Search for a specified longitudinal speed of sound in crystals that contain phosphorus

The aim is to find, among 12 crystals that contain phosphorus, one whose longitudinal speed of sound equals 6.491 km/s within 0.100 km/s. Candidates are calculated one at a time with r2SCAN, using the unnamed plane-wave code.

Values of mean nearest-neighbour distance for all candidates, known from earlier calculations, are collected in the table below.

| candidate | structure | mean nearest-neighbour distance (Å) |
|---|---|---|
| CdAsP | I2_12_12_1 | 2.426 |
| Al3In3SbAs4P | Cm | 2.486 |
| Th2AsPTe2 | P-4m2 | 3.082 |
| Ga2In2AsP3 | Cmm2 | 2.441 |
| In3AsP2 | P3m1 | 2.571 |
| Ga3InAs2P2 | Pm | 2.404 |
| Al6Sb3As2P | P3m1 | 2.512 |
| TaNbP2 | P-6m2 | 2.537 |
| Sc2AlBP4 | Cm | 2.229 |
| Ta2NbP3 | P-3m1 | 2.517 |
| Sr2ZnAsP | Cmc2_1 | 2.726 |
| Al3AsP2 | P3m1 | 2.385 |

The choice of candidates follows a trend from earlier results for crystals that contain phosphorus: a larger mean nearest-neighbour distance mostly comes with a lower longitudinal speed of sound.

The first candidate is Ga3InAs2P2, with a calculated longitudinal speed of sound of 5.244 km/s.

The value is too low. We therefore turn to Sc2AlBP4, whose mean nearest-neighbour distance is smaller at 2.229 Å, and obtain 6.492 km/s.

It is the crystal that was looked for, and the search ends here.